Tuning the density of Ta (bcc) by pressure

Looking for the pressure that gives Ta (bcc) a density of 18.23 g/cm³ (within 0.10 g/cm³). Using r2SCAN in the unnamed plane-wave code. Settings are limited to -2, -1, 0, 0.9, 4.5, 22.5 and 30 GPa. Other values cannot be run.

Started at 0 GPa. Result: 16.65 g/cm³. So far the value is too low. We know that pressure raises the density. That points to 4.5 GPa, which gives 17.00 g/cm³.

A line through the last two points hits the target near 20.31 GPa. Closest option is 22.5 GPa. Got 18.27 g/cm³. 22.5 GPa works. Value 18.27 g/cm³, on target. Three runs in all.